## Screening of crystals of space group Amm2 for a target transverse speed of sound

Calculations with PET-OMAD-S in UPET 0.3.1 are made, candidate by candidate, to find which of 13 crystals of space group Amm2 reaches a transverse speed of sound of 5.957 km/s within 0.200 km/s.

Listed below is the mean nearest-neighbour distance of every candidate, as known from earlier calculations.

```
candidate,mean nearest-neighbour distance (Å)
TaNb4VN6,2.150
RbBC7,1.620
ZnSnAs2,2.494
Al2In2SbAs2P,2.503
Cd4SeS3,2.536
Ti3Ta3Si4,2.495
Si7C,2.136
Ti3W3Si4,2.462
Sr3Ca3Au2Hg2,3.163
KBC7,1.607
Sc3Ta3AlGaN2,2.283
Sr3Ca3ZnAu2Hg,3.139
TiSi3C4,1.906
```

The choice is guided by earlier results for crystals of space group Amm2, in which a larger mean nearest-neighbour distance mostly came with a lower transverse speed of sound.

The transverse speed of sound of RbBC7, taken first, comes out as 5.188 km/s. A smaller mean nearest-neighbour distance is sought because the last value is too low. The candidate KBC7 (1.607 Å) is taken and gives 5.884 km/s. The crystal sought is thereby found, and no further candidates are examined.